LDA calculations in CP2K 2026.2 locate the biaxial strain in the (100) plane that gives Ge2N2O (Imm2) a density of 4.682 g/cm³, within 0.020 g/cm³. The available runs cover -1, 0, +1 and +2 % and no settings in between.

The first run, at 0 %, gives 4.739 g/cm³.

The current result is too high, and stretching a crystal usually lowers its density. The search therefore tries +2 % next and obtains 4.566 g/cm³.

A straight line through the last two runs reaches the target at about +0.7 %. The nearest available setting is +1 %, which gives 4.651 g/cm³.

The search ends without a match. Settings 0 % and +1 % are neighbours and bracket the target of 4.682 g/cm³, yet both results fall outside the tolerance. Setting +1 % comes closest with 4.651 g/cm³. Linear interpolation between the two places the target at about +0.6 %.